The task: find the thickness of a film with (111) faces that gives Mg3P2 (Pn-3m) an ionisation energy of 4.257 eV, within 0.006 eV. We calculate with PBE in VASP 6.6.1. We can run the calculation only at 3.5, 7, 10.4 and 13.9 Å.

We begin with 3.5 Å. This gives 4.223 eV. With the first run placed at the extreme end of the range and its result too low, the search could only move in one direction. 7 Å was therefore tried next, giving 4.258 eV. That is close enough to 4.257 eV, and we stop here after two runs.